The task is to find which of 12 crystals that contain silicon has a volume per atom of 11.3 Å³, within 0.4 Å³. The volume per atom is calculated for one candidate at a time, with PBE in Quantum ESPRESSO.

Known values of the mean atomic mass for the candidates are these.

```
candidate	structure	mean atomic mass (u)
Co2PdSi6	I4/mmm	43.6
Zr3CoNi2Si3	P3m1	59.4
Mg2SiO4	P6_3mc	20.1
SiSn	P2/c	73.4
NiSi	CsCl type	43.4
Ta2SiGe	Immm	115.7
Si3Ge	Cmcm	39.2
SiC	WC type	20.0
LiCuSi2B2	P-3m1	24.7
TiFePdSi2	I-4m2	53.3
NiPdSi2	P2_1/m	55.3
Pd3IrSi4	Pm	78.0
```

Among crystals that contain silicon, a higher mean atomic mass mostly goes with a larger volume per atom. Earlier results show this. The choice of candidate follows from it. The opening candidate is TiFePdSi2, with a result of 14.3 Å³. Too high. The next pick is LiCuSi2B2, whose mean atomic mass is lower, at 24.7 u. The result is 12.4 Å³. That is too high. The next candidate has a lower mean atomic mass. It is SiC, with a mean atomic mass of 20.0 u. It gives 9.1 Å³. That is too low. The next candidate has a higher mean atomic mass. It is Mg2SiO4, with a mean atomic mass of 20.1 u. It gives 11.0 Å³. This is the crystal sought. The search is complete.